Candidates for a target density of states near the Fermi level among crystals of space group I4/mcm

Which of 8 crystals of space group I4/mcm has a density of states near the Fermi level of 1.01 states/eV per atom within 0.02 states/eV per atom? Candidates are calculated one at a time with PBEsol in GPAW. The geometries used here come from an earlier relaxation with r2SCAN.

Known mean atomic mass for all candidates:

| candidate | mean atomic mass (u) |
|---|---|
| RuSn2 | 112.83 |
| V2Co | 53.61 |
| Ta2Co | 140.28 |
| InAgSe2 | 95.16 |
| Ta2Ni | 140.20 |
| CoMo2 | 83.61 |
| Hf2Co | 138.64 |
| Zr2Ni | 80.38 |

For crystals of space group I4/mcm, earlier results show that those with a higher mean atomic mass mostly have a lower density of states near the Fermi level. The next candidate is chosen on this basis.

1. The first candidate is Ta2Co, with a density of states near the Fermi level of 0.86 states/eV per atom.
2. The result is below the target, so the next candidate has a lower mean atomic mass: Hf2Co, at 138.64 u. It gives 1.02 states/eV per atom.

This crystal is the one sought. The search is complete.